We ask at which strain along [1-100] under uniaxial stress the volume per atom of HfSiC2 (P3m1) reaches 13.04 Å³, within 0.01 Å³, and answer this with PBEsol calculations in GPAW 26.7.0. Runs are available at -2.4, -1.6, -0.8 and 0 % and at no other settings.

A first run at -0.8 % returns 12.99 Å³.

The value so far is too low. Since stretching a crystal usually gives it more volume, the next run moved to 0 %, which gave 13.03 Å³.

This meets the target of 13.04 Å³ within the tolerance, which concludes the search.